The question is at which pressure the lattice parameter c of SrCdF4 (R-3m) reaches 19.395 Å, within 0.050 Å. Calculations with PBE in SIESTA answer it. Runs could be performed at 0, 4, 8 and 12 GPa and at no other settings.

At 0 GPa, the first run yields 19.527 Å.
The result is too high, and because pressure usually shortens the lattice parameters, the search moves to 4 GPa, where the value is 19.277 Å.
The target of 19.395 Å lies between the results for the neighbouring settings 0 GPa and 4 GPa, yet neither comes within the tolerance. The closer is 4 GPa, with 19.277 Å, and a straight line between the two results reaches the target at about 2.1 GPa.